Among 12 crystals of the Cu3Au type, I look for a Debye temperature of 260.9 K within 10.0 K. Each candidate is calculated in turn with PET-OMat-S in UPET 0.3.1.

I start from the mean nearest-neighbour distance values of the candidates, known from earlier calculations and collected in the following table.

| candidate | mean nearest-neighbour distance (Å) |
|---|---|
| Cd3Ni | 2.9527 |
| Zr3Hf | 3.1929 |
| PdRu3 | 2.7102 |
| AgMo3 | 2.8227 |
| CaAg3 | 3.1155 |
| NiW3 | 2.7607 |
| AlPt3 | 2.7704 |
| TaCo3 | 2.5707 |
| Co3Au | 2.6161 |
| Ti3Ag | 2.8954 |
| CoCu3 | 2.5433 |
| YAl3 | 3.0153 |

In earlier results for crystals of the Cu3Au type, candidates with a larger mean nearest-neighbour distance mostly showed a lower Debye temperature. I choose the next candidate accordingly.

For the first candidate, TaCo3, the calculation gives 450.5 K.

Since the value is too high, the next candidate should have a larger mean nearest-neighbour distance. I take Cd3Ni (2.9527 Å), which yields 168.4 K.

The last two results, joined by a straight line, place the target at a mean nearest-neighbour distance of roughly 2.8274 Å. I take AgMo3, whose mean nearest-neighbour distance of 2.8227 Å is closest, and obtain 375.4 K.

A linear estimate from the last two points gives a mean nearest-neighbour distance of about 2.8946 Å. I therefore calculate Ti3Ag, with 2.8954 Å the closest remaining, and get 266.7 K.

This crystal is the one sought, as its value is close enough to 260.9 K to meet the tolerance.